For Ni3Sn4 (C2/m), we look for the biaxial strain in the plane normal to [001] at which the shortest interatomic distance equals 2.539 Å within a tolerance of 0.003 Å. The answer is found by running PBE calculations in the unnamed plane-wave code at several settings. The settings available for runs are -1.14, -0.19, 0, +3.03 and +4.04 %, and each run uses exactly one of them.

A first calculation at 0 % returns 2.555 Å.

The value so far was too high, and since stretching a crystal usually moves its atoms apart, the search moved to -1.14 %, which gave 2.539 Å.

This meets the target of 2.539 Å within the tolerance, and the search stopped after two runs in total.